Finding the thickness of a film with (110) faces that gives AlAs (zinc blende) a chosen electron affinity

At which thickness of a film with (110) faces does the electron affinity of AlAs (zinc blende) reach 4.265 eV, within 0.008 eV? Calculations with PBE in VASP answer the question. Calculations are available only at 4.1, 8.1, 12.2 and 16.2 Å.

Starting at 8.1 Å, the result is 4.186 eV. That is too low. To find out which way the value moves, a second run is made at 12.2 Å, and it gives 4.270 eV. The run at 12.2 Å gives 4.270 eV, which meets the target of 4.265 eV. This ends the search after two runs.